Which of 12 crystals of four elements has an elastic constant C11 of 267.13 GPa, within 10.00 GPa? Elastic constant C11 is calculated for one candidate at a time with SevenNet-l3i5 in SevenNet 0.13.0.

The formation energy of each candidate is known from earlier calculations:

| candidate | formation energy (eV/atom) |
|---|---|
| Ta4V2C3N3 (P-62m) | −0.646 |
| Cs2TaNbO6 (P4/mmm) | −2.275 |
| MgCdPb2Sb4 (I-4) | −0.034 |
| Zr10AlIn6Sn (P-31m) | −0.352 |
| TiVSiC (R3m) | −0.731 |
| AlGaSbP (R3m) | −0.236 |
| LiAlFe4Se8 (F-43m) | −0.395 |
| Ti2NbCN2 (P3m1) | −1.307 |
| Sr3Ti2NbO9 (P4/mmm) | −3.021 |
| AlGa2AsN4 (P-42m) | −0.319 |
| Li4Mg2GaAu (R3m) | −0.343 |
| Mn3ZnCd2Te6 (P312) | −0.148 |

Earlier results for crystals of four elements show that those with a higher formation energy mostly have a lower elastic constant C11. This guides the choice of candidates.

1. The search starts with Li4Mg2GaAu, which gives 62.95 GPa.
2. The result falls short of the target. The next choice, Ti2NbCN2, has a lower formation energy of −1.307 eV/atom and gives 461.80 GPa.
3. Linear estimate from the last two results: formation energy ≈ −0.836 eV/atom. Nearest remaining candidate: TiVSiC (−0.731 eV/atom), result 266.56 GPa.

This is the crystal being searched for, and the search ends.